At what share of Zn replaced by Cd does BaZnSeO (Pm) get a volume per atom of 25.145 Å³, within 0.090 Å³? Calculations with MACE-MPA-0 in MACE 0.3.16 answer that. Runs were only possible at 0, 25, 50, 75 and 100 %, so the answer is limited to those points.

I began at 75 % and got 24.891 Å³.

Since the value is too low and a single point gives no direction, I tried 100 % next, which gives 25.349 Å³.

Since 75 % and 100 % are adjacent settings and their results straddle 25.145 Å³ without either landing within tolerance, there is nothing more to try. The nearest is 100 %, giving 25.349 Å³. Drawing a straight line between the two gives about 89 %.